One at a time, 8 crystals of three elements are examined with G0W0@PBE in ABINIT 10.8.3 to find a crystal whose band gap comes to 2.894 eV, within 0.090 eV. All structures entered the calculations already relaxed, the relaxation having been done with PBEsol.

As a guide, the following table gives the mean atomic mass of each crystal, already known.

| candidate | structure | mean atomic mass (u) |
|---|---|---|
| KBaF3 | cubic perovskite | 46.68 |
| NbCoSn | half-Heusler | 90.18 |
| GaIn2P3 | P3m1 | 65.38 |
| ScGaN2 | P3m1 | 35.67 |
| BaLiP | P-6m2 | 58.41 |
| Si2SnC3 | P3m1 | 35.15 |
| CdZnS2 | P-4m2 | 60.48 |
| Cd3Te2S | P3m1 | 104.08 |

Among crystals of three elements, previous calculations indicate that a higher mean atomic mass usually goes with a smaller band gap. This trend informs which candidate to examine next.

The first candidate is BaLiP, whose band gap comes out as 1.149 eV.

Too low, then. Moving to a lower mean atomic mass leads to ScGaN2 (35.67 u), for which the calculation returns 2.906 eV.

This crystal fulfils the requirement, and no further candidates need to be examined.